# Volume per atom of CdHg3S4 (P-43m) as a function of share of Hg replaced by Zn

Using MACE-MPA-0 in MACE, I searched for the share of Hg replaced by Zn at which CdHg3S4 (P-43m) has a volume per atom of 24.882 Å³, within 0.300 Å³. The answer has to come from runs at 0, 33.3, 66.7 and 100 %, as I cannot run at any other setting.

I started at 100 %, which gives 21.601 Å³. The first run was at an extreme setting and gave a value that was too low. Only settings on one side of it remain, so I continued with 66.7 %, which gives 23.217 Å³. Drawing a straight line through the last two points puts the target at about 32 %. At 33.3 %, the closest available setting, the result is 24.984 Å³. I accepted this value, since it lies within the tolerance, and made no further runs.